Which of 9 crystals that contain rubidium has a band gap of 4.35 eV, within 0.20 eV? We calculate the band gap one candidate at a time with HSE06@PBE in GPAW 26.7.0. The crystal structures had been relaxed with r2SCAN before these calculations. The table below gives the known mean atomic mass of every candidate.

| candidate | structure | mean atomic mass (u) |
|---|---|---|
| Rb2IBrO6 | R3m | 47.4 |
| RbAlF4 | Pmmn | 31.4 |
| CsRbPdIBr5 | Imm2 | 94.6 |
| Rb2PtC2 | P-3m1 | 78.0 |
| Rb4B4Se5S7 | P1 | 50.2 |
| RbSrCO3F | P-6m2 | 36.0 |
| Rb2Pt3Se2S2 | Fmm2 | 108.7 |
| RbAgO | I4/mmm | 69.8 |
| Rb4SiO4 | P-1 | 48.2 |

For crystals that contain rubidium, earlier results show that the band gap is mostly smaller where the mean atomic mass is higher. We let this guide the search.

First up is RbSrCO3F, which gives 5.99 eV. The value is above the target. A higher mean atomic mass is therefore sought, and Rb4B4Se5S7 (50.2 u) is calculated next, giving 2.94 eV. Drawing a straight line through the two latest results gives a mean atomic mass of about 43.6 u. We take Rb2IBrO6, at 47.4 u the closest of those left, and get 4.63 eV. The last value is too high. A higher mean atomic mass points to Rb4SiO4, at 48.2 u, which gives 4.29 eV. The value is within the tolerance, so the search ends with this crystal after four runs.